**Hydrogen-doped crystals: selection by substitution energy**

Among 9 hydrogen-doped crystals, we look for one with a substitution energy of 7.146 eV ± 0.200 eV. Candidates are calculated one by one with r2SCAN in VASP.

Table: distance to the site's neighbours for each candidate, from earlier calculations.

```
candidate,crystal structure,defect,mean distance to neighbours (Å)
SiO2,P6_322,"H-doped, cell of 36 atoms",1.79
Zr2Ti2CN3,R-3m,"H-doped, cell of 32 atoms",2.28
TaNb2N3,Cmcm,"H-doped, cell of 24 atoms",2.20
IrO2,P4_2/mnm,"H-doped, cell of 24 atoms",1.91
LiF,rock salt,"H-doped, cell of 54 atoms",2.00
TiN,rock salt,"H-doped, cell of 32 atoms",2.15
ZrN,rock salt,"H-doped, cell of 32 atoms",2.28
SrSiO3,P-1,"H-doped, cell of 30 atoms",1.50
SrTiO3,cubic perovskite,"H-doped, cell of 40 atoms",2.02
```

For hydrogen-doped crystals, a larger distance to the site's neighbours has mostly gone with a lower substitution energy in earlier results, and the choice follows this.

1. The search starts with H-doped LiF, which gives 5.593 eV.
2. Since the value is too low, the next candidate has a smaller distance to the site's neighbours: H-doped SiO2, with 1.79 Å. Result: 7.077 eV.

With this result the target 7.146 eV is met, and this crystal is the answer.